The target is an elastic constant C11 of 384.16 GPa, within 9.00 GPa, among 14 crystals that contain manganese. Each candidate is calculated in turn with SevenNet-l3i5, using SevenNet.

Known values of the volume per atom from earlier calculations are collected for all candidates here.

<table>
<tr><th>candidate</th><th>volume per atom (Å³)</th></tr>
<tr><td>MnPd9Pt2 (P-3m1)</td><td>15.3</td></tr>
<tr><td>TiMnPb2O6 (P4/mmm)</td><td>12.3</td></tr>
<tr><td>MnAlCoNi (P4mm)</td><td>11.7</td></tr>
<tr><td>MnCdFePb (P4mm)</td><td>18.3</td></tr>
<tr><td>Mn3Ga (Pm-3n)</td><td>11.7</td></tr>
<tr><td>Mn3Co3Sn2 (P4mm)</td><td>13.5</td></tr>
<tr><td>MnSnO3 (R32)</td><td>12.5</td></tr>
<tr><td>Mn3Co2Ni (P4/mmm)</td><td>12.1</td></tr>
<tr><td>MnNiBi2 (P-3m1)</td><td>21.6</td></tr>
<tr><td>Ba2MnCdO4 (P4/mmm)</td><td>17.9</td></tr>
<tr><td>MnAgSi (half-Heusler)</td><td>18.1</td></tr>
<tr><td>VMn2 (P6_3/mmc)</td><td>11.6</td></tr>
<tr><td>Ba2HfMnO6 (P4/mmm)</td><td>13.8</td></tr>
<tr><td>Mn2Ni4HgGe (R-3m)</td><td>13.0</td></tr>
</table>

Within crystals that contain manganese, earlier results link a larger volume per atom to a lower elastic constant C11 in most cases, which guides the choice of candidates.

For MnNiBi2, the first candidate, the calculation gives 96.32 GPa. With the result too low, MnAlCoNi is chosen for its smaller volume per atom of 11.7 Å³. It returns 227.11 GPa. The value is below the target. A candidate with a smaller volume per atom, VMn2 at 11.6 Å³, gives 379.40 GPa. This is the crystal the search was looking for, found after three runs.